For Ge (diamond), we search for the share of Ge replaced by Sn that gives a density of 5.19 g/cm³ within 0.02 g/cm³. The runs use PBE in VASP. Calculations are available only at 0, 25, 50, 87.5 and 100 %.

The search begins at 50 %, with a result of 5.30 g/cm³. This exceeds the target. A single run gives no direction. At 87.5 %, the result is 5.35 g/cm³. This step went in the wrong direction. At 25 %, on the other side, the result is 5.20 g/cm³. The target is reached within the tolerance. In total, three runs were made.